# Finding a wanted formation energy among crystals of space group Pmm2

The aim is to find, among 9 crystals of space group Pmm2, a crystal whose formation energy is -1.2027 eV/atom within 0.0800 eV/atom. We use r2SCAN+rVV10 in the unnamed plane-wave code and calculate one candidate at a time. Earlier calculations give the mean nearest-neighbour distance for every candidate, as listed here.

```
candidate   mean nearest-neighbour distance (Å)
SrZr2PbO6                                  2.15
ReMo3Te8                                   2.70
HfSi2GeO8                                  1.79
ReMo3S8                                    2.39
HfTi2GeS8                                  2.37
MgGe3Sn2O6                                 2.04
TiTaMo2S8                                  2.42
NbSn2BiO6                                  2.05
ReMo3Se8                                   2.51
```

Among crystals of space group Pmm2, a larger mean nearest-neighbour distance has in earlier results mostly gone with a higher formation energy, and we use this to pick the next candidate. First we calculate SrZr2PbO6 and obtain -3.1861 eV/atom. Too low, so we pick a larger mean nearest-neighbour distance. For ReMo3Te8, with 2.70 Å, we get -0.1893 eV/atom. Linear estimation from the last two results points to a mean nearest-neighbour distance of about 2.51 Å. Next is ReMo3Se8, closest at 2.51 Å, giving -0.6075 eV/atom. Too high, so we pick a smaller mean nearest-neighbour distance. For HfTi2GeS8, with 2.37 Å, we get -1.2254 eV/atom. This crystal meets the target of -1.2027 eV/atom, so the search stops after four runs.